The aim is the biaxial strain in the (010) plane at which Si2GeO6 (C2) has a minimum optical phonon frequency of 120.5 cm⁻¹ (tolerance 0.7 cm⁻¹). Runs were done with MACE-MPA-0 in MACE. The setting can only take the values -1.6, -0.8, 0, +0.8 and +1.6 %.

A first run at 0 % yields 114.8 cm⁻¹. That is too low, and one run does not show which direction helps, so I ran +0.8 % as well: 110.8 cm⁻¹.

Fitting a line through the last two results puts the target near -1.14 %. I ran the nearest setting, -0.8 %: 117.8 cm⁻¹. The last two runs, joined by a straight line, reach the target at roughly -1.42 %. At -1.6 %, the nearest possible setting, the result is 120.2 cm⁻¹. This meets the target within the tolerance. Total: four runs.